This entry searches 12 point defects in crystals that contain cadmium for one with a defect formation energy of 2.30 eV, allowing 0.20 eV. I calculate candidates in turn with r2SCAN, using VASP. Below, the candidates are listed with their maximum shift of a host atom, taken from earlier calculations.

```json
[
  {"candidate": "NaCdP", "crystal structure": "P6_3mc", "defect": "Cd vacancy, cell of 23 atoms", "max. shift of a host atom (Å)": 0.2},
  {"candidate": "Li2CdPd", "crystal structure": "Heusler", "defect": "Pd-on-Cd antisite, cell of 32 atoms", "max. shift of a host atom (Å)": 0.1},
  {"candidate": "CdS", "crystal structure": "wurtzite", "defect": "S interstitial, cell of 37 atoms", "max. shift of a host atom (Å)": 1.1},
  {"candidate": "Cd3Hg3Se5S", "crystal structure": "P3m1", "defect": "S-on-Se antisite (site 1 of 5), cell of 36 atoms", "max. shift of a host atom (Å)": 0.1},
  {"candidate": "Cd6TeSe5", "crystal structure": "Cm", "defect": "Se vacancy (site 3 of 5), cell of 23 atoms", "max. shift of a host atom (Å)": 1.1},
  {"candidate": "Cd3HgSeS3", "crystal structure": "P3m1", "defect": "Cd vacancy (site 1 of 3), cell of 31 atoms", "max. shift of a host atom (Å)": 0.2},
  {"candidate": "Mg5ZnCdSe7", "crystal structure": "Imm2", "defect": "Se vacancy (site 2 of 7), cell of 27 atoms", "max. shift of a host atom (Å)": 1.1},
  {"candidate": "Mg3Zn2CdSe6", "crystal structure": "P3m1", "defect": "Mg vacancy (site 2 of 3), cell of 35 atoms", "max. shift of a host atom (Å)": 0.2},
  {"candidate": "Cd3TeSeS", "crystal structure": "P3m1", "defect": "Cd vacancy (next to 3 S and 1 Te), cell of 35 atoms", "max. shift of a host atom (Å)": 0.4},
  {"candidate": "KCdSb", "crystal structure": "P4/nmm", "defect": "Sb-on-Cd antisite, cell of 24 atoms", "max. shift of a host atom (Å)": 0.1},
  {"candidate": "ScCd3", "crystal structure": "P6_3/mmc", "defect": "Cd vacancy, cell of 23 atoms", "max. shift of a host atom (Å)": 0.1},
  {"candidate": "MgCdSeS", "crystal structure": "P3m1", "defect": "Cd vacancy, cell of 35 atoms", "max. shift of a host atom (Å)": 0.3}
]
```

Earlier results for point defects in crystals that contain cadmium show that those with a larger maximum shift of a host atom mostly have a higher defect formation energy. This guides the choice of the next candidate. The S interstitial in CdS is calculated first and gives 3.13 eV. Too high, so I pick the Cd vacancy in MgCdSeS, whose maximum shift of a host atom is smaller at 0.3 Å. Its result is 3.87 eV. The result for the Cd vacancy in MgCdSeS moved away from the target, against the rule of thumb, so maximum shift of a host atom is not all that matters. The search continues. Since the value is too high, a smaller maximum shift of a host atom is needed. The Pd-on-Cd antisite in Li2CdPd has 0.1 Å and gives −0.22 eV. Too low, so I pick the Cd vacancy in NaCdP, whose maximum shift of a host atom is larger at 0.2 Å. Its result is 2.35 eV. The search is complete after four runs, since this crystal is the one that was looked for.